Band gap of GaBP2 (P3m1) as a function of biaxial strain in the (0001) plane

At what biaxial strain in the (0001) plane is the band gap of GaBP2 (P3m1) equal to 0.417 eV, within 0.020 eV? PBEsol calculations in SIESTA give the answer. The available settings are 0, +1.2, +2.4 and +3.6 %, and no others can be run.

The first run, at 0 %, gives 0.284 eV. Starting at the extreme setting left a value that is too low. Every remaining setting lies on one side. The next run uses +2.4 % and gives 0.511 eV. A straight line through the two latest runs points to about +1.4 %. The run at +1.2 %, closest to it, gives 0.408 eV. This is within the tolerance of the target, so the search ends.